**Strain along [0001] under uniaxial stress needed for a given longitudinal speed of sound in GaInN2 (R3m)**

For GaInN2 (R3m), the aim is to locate the strain along [0001] under uniaxial stress at which the longitudinal speed of sound equals 6.18 km/s within 0.01 km/s. The runs below were done with PBEsol in Quantum ESPRESSO. Calculations for this entry are available only at -1.5, 0, +1.5 and +3 %.

At 0 %, the starting point, the calculation yields 6.14 km/s. The value lies below the target. With only one point it is unclear in which direction to move, so the next run is at +1.5 %. It gives 6.10 km/s. A linear estimate from the last two results puts the target near -1.5 %, so the next run is at -1.5 %, the closest setting available, and gives 6.17 km/s. The value is close enough to the target of 6.18 km/s, which ends the search after three runs.